Among 12 crystals that contain zinc, which one has a formation energy equal to −1.524 eV/atom, to within 0.060 eV/atom? We answer this by calculating the formation energy of candidates in turn, using PBEsol in GPAW. For each candidate the mean nearest-neighbour distance has been calculated before, and the values are listed in the table.

```
candidate           mean nearest-neighbour distance (Å)
ZnAg2SnS4 (I-4)                                   2.382
Mg3ZnSe4 (P-43m)                                  2.500
ZnCd2SeS2 (P3m1)                                  2.465
ZnSn5O6 (P-3m1)                                   2.416
ZnCu2GeTe2Se2 (P1)                                2.436
ZnGeO3 (Cm)                                       1.843
YZnSi (P-62m)                                     2.695
TiZn2Co (Heusler)                                 2.552
Zn2AsBr (P3m1)                                    2.432
MgZn2CdO4 (Cm)                                    1.996
ZnCdPt2 (P4/mmm)                                  2.682
MgZnSi2O6 (C2/c)                                  1.709
```

Among crystals that contain zinc, a larger mean nearest-neighbour distance has mostly gone with a higher formation energy in earlier results, and this guides which candidate to try. The search opens with Zn2AsBr, which gives −0.341 eV/atom. That is too high, so we turn to a crystal with a smaller mean nearest-neighbour distance: ZnGeO3, whose mean nearest-neighbour distance is 1.843 Å. It gives −1.484 eV/atom. So this is the crystal we were seeking, and no further candidates need be examined.